### Searching films that contain nitrogen for a target surface energy

We screen 9 films that contain nitrogen for a surface energy of 3.030 J/m², with a tolerance of 0.100 J/m². Each calculation uses r2SCAN+D4 in the unnamed code and treats a single candidate.

Previous calculations provide the mean nearest-neighbour distance for all candidates. The table below collects them.

| candidate | crystal structure | film | mean nearest-neighbour distance (Å) |
|---|---|---|---|
| Ga5AsP3N(100) | Imm2 | 5.6 Å | 2.224 |
| Sr2NF(001) | Fd-3m | 7.9 Å | 2.544 |
| In3P2N(11-20) | P3m1 | 5.9 Å | 2.318 |
| Zn2GaNO2(100) | Cmc2_1 | 14.4 Å | 1.908 |
| AlN(11-20) | wurtzite | 4.7 Å | 1.817 |
| InAlN2(11-20) | R-3m | 6.2 Å | 1.957 |
| Si3N4(0001) | P6_3/m | 7.3 Å | 1.671 |
| Ga2PN(11-20) | P3m1 | 7.0 Å | 1.993 |
| CsCN(010) | Amm2 | 14.4 Å | 1.864 |

In earlier results for films that contain nitrogen, a larger mean nearest-neighbour distance usually accompanies a lower surface energy. Candidates are chosen with this in mind.

InAlN2(11-20) is calculated first. The result is 2.111 J/m².

The result is too low. We therefore pick a crystal with a smaller mean nearest-neighbour distance: AlN(11-20), at 1.817 Å. It gives 2.799 J/m².

Since the value is below the target, we try Si3N4(0001), with a smaller mean nearest-neighbour distance of 1.671 Å. This gives 3.228 J/m².

The search ends without a match. The results so far and the search rule place the wanted crystal at a mean nearest-neighbour distance between 1.671 Å and 1.817 Å. No untried candidate has a mean nearest-neighbour distance in that range. The closest result was that of Si3N4(0001), at 3.228 J/m².